# The share of Bi replaced by Ga at which AlBi3O6 (R3) attains a given lattice parameter a

Calculations with PBE in VASP serve to find the share of Bi replaced by Ga at which the lattice parameter a of AlBi3O6 (R3) equals 5.84 Å within 0.04 Å. Runs could be performed at 0, 33.3, 83.3 and 100 % and at no other settings.

A first calculation at 83.3 % gives 5.13 Å. Since the value is too low and one run leaves the direction open, the next run is at 100 %, giving 5.00 Å. The last step led away from the target, and the run at 33.3 %, on the other side, yields 5.51 Å. The direction was right but the step too small, so 0 % is tried next, giving 5.83 Å. This lies within the tolerance, and the search ends after four runs.